**The mean nearest-neighbour distance of crystals of space group Pa-3: a search for a set value**

The task is to find a crystal with a mean nearest-neighbour distance of 2.600 Å, within 0.020 Å. There are 12 crystals of space group Pa-3 to choose from. We calculate them one by one with LDA in CP2K. The table gives the known mean atomic mass of each candidate.

| candidate | mean atomic mass (u) |
|---|---|
| AlSb | 74 |
| NiS2 | 41 |
| ZrSe2 | 83 |
| FeS2 | 40 |
| GaAs | 72 |
| ZnSe2 | 74 |
| MgSe2 | 61 |
| HgSe2 | 120 |
| NiTe2 | 105 |
| SiO2 | 20 |
| MgTe2 | 93 |
| GeS2 | 46 |

For crystals of space group Pa-3, earlier results link mean atomic mass and mean nearest-neighbour distance. Where the mean atomic mass is higher, the mean nearest-neighbour distance is mostly larger too. This helps us pick candidates.

We start with SiO2. The result is 1.806 Å.

The result is too low. A crystal with a higher mean atomic mass should help. We choose NiTe2, at 105 u, and get 2.596 Å.

We have found a match. NiTe2 gives 2.596 Å.